Which pressure brings the density of SiGe2 (C2/m) to 4.384 g/cm³, within 0.020 g/cm³? Calculations with PET-OMat-S, carried out in UPET, settle this. Only the settings 0, 2, 4 and 8 GPa can be computed.

The first run, at 0 GPa, gives 4.256 g/cm³. The current value is too low. Since pressure raises the density, the setting should move accordingly. The next run uses 4 GPa. Its value is 4.490 g/cm³. By a linear estimate, the target lies at about 2.2 GPa. The closest setting we can use is 2 GPa, which gives 4.377 g/cm³. With this result the target is met within the tolerance. In total the search took three runs.